Suppose we need the volume per atom of LaCuO2 (R-3m) to be 18.24 Å³, within 0.01 Å³. Calculations with r2SCAN in the unnamed plane-wave code tell us which strain along [11-20] under uniaxial stress achieves this. Calculations are available only at the following settings: 0, +1, +2 and +3 %.

The first run, at 0 %, gives 18.09 Å³. With the result too low, we can rely on a simple physical fact: stretching a crystal usually gives it more volume. The setting that this suggests next is +2 %, and it gives 18.24 Å³. With that, the target is met within the tolerance, and the search ends.